At which biaxial strain in the (0001) plane does the in-plane stress of GaInO3 (R32) come to −5.773 GPa, within 0.900 GPa? We answered this with PET-MAD-S 1.6 calculations in UPET 0.3.1. Only -2, -1, +1 and +2 % are available as settings for the runs.

We started at +2 %. This gives 7.678 GPa.

It is known that more stretching needs more tensile stress. The result so far was too high, so the next setting was −1 %. This gave −4.129 GPa.

We went further in the same direction, to −2 %. This gives −8.479 GPa.

The target of −5.773 GPa lies between the results for −2 % and −1 %. These settings are neighbours. Neither result is within the tolerance, so the search ends without a match. The closest result, −4.129 GPa, came from −1 %. Interpolating linearly between the two gives about −1.4 %.